Screening of crystals that contain caesium for electronic permittivity

The search seeks, among 12 crystals that contain caesium, one with an electronic permittivity of 4.55 to within 0.10, calculating each candidate in turn with PBEsol in the unnamed plane-wave code.

Earlier calculations provide the minimum direct gap for every candidate, as shown below.

\begin{tabular}{lrr}
\hline
candidate & structure & minimum direct gap (eV) \\
\hline
CsCdF3 & cubic perovskite & 4.415 \\
Cs2PtBr3F3 & Fmm2 & 1.611 \\
Cs2PtCl6 & Fm-3m & 1.951 \\
Cs2ZrBr6 & Fm-3m & 2.742 \\
Cs3Bi2Br9 & P-3m1 & 2.408 \\
Cs2SnF6 & Fm-3m & 5.775 \\
Cs5RbF6 & P-3m1 & 5.735 \\
Cs2O & R-3m & 1.516 \\
Cs4TiGeCl12 & R-3m & 2.269 \\
CsCaF3 & cubic perovskite & 7.113 \\
Cs4Au6S5 & P31m & 2.229 \\
Cs2ZrF6 & Fm-3m & 7.247 \\
\hline
\end{tabular}

In earlier results for crystals that contain caesium, those with a larger minimum direct gap mostly showed a lower electronic permittivity. Candidates are chosen with this in mind. For Cs3Bi2Br9, the first candidate, the electronic permittivity comes out as 4.20. Since the value is too low, Cs2PtBr3F3 follows, with its smaller minimum direct gap of 1.611 eV. The result is 3.12. Contrary to the rule of thumb, Cs2PtBr3F3 departs further from the target, showing that minimum direct gap does not decide alone. To raise the result, Cs2O, with a smaller minimum direct gap of 1.516 eV, is calculated next: 4.60. This crystal is therefore the one sought, and the search ends.